### Matching a target maximum atomic spin moment within a set of sheets that contain chromium

The search covers 11 sheets that contain chromium. Target: a maximum atomic spin moment of 2.43 μB, within 0.02 μB. Each run is one PBE calculation in Quantum ESPRESSO for one candidate. Earlier calculations give the mean nearest-neighbour distance of each candidate:

| candidate | mean nearest-neighbour distance (Å) |
|---|---|
| CrSBr | 2.43 |
| CrBrO | 2.16 |
| CrBr3 | 2.52 |
| V3CrBr4O4 | 2.15 |
| CrSiTe3 | 2.54 |
| CrRu2O6 | 1.94 |
| TiCrSe3 | 2.54 |
| TiCrSeS2 | 2.41 |
| CrCl3 | 2.36 |
| CrI3 | 2.74 |
| Mn2CrO6 | 1.92 |

In sheets that contain chromium, mean nearest-neighbour distance and maximum atomic spin moment mostly rise together: a larger mean nearest-neighbour distance goes with a larger maximum atomic spin moment. Earlier results show this, and we use it here. For TiCrSeS2, the first candidate, the maximum atomic spin moment is 2.75 μB. Too high. We move to a smaller mean nearest-neighbour distance and pick CrBrO, whose mean nearest-neighbour distance is 2.16 Å. This gives 2.44 μB. So the search ends with this crystal, close enough to 2.43 μB.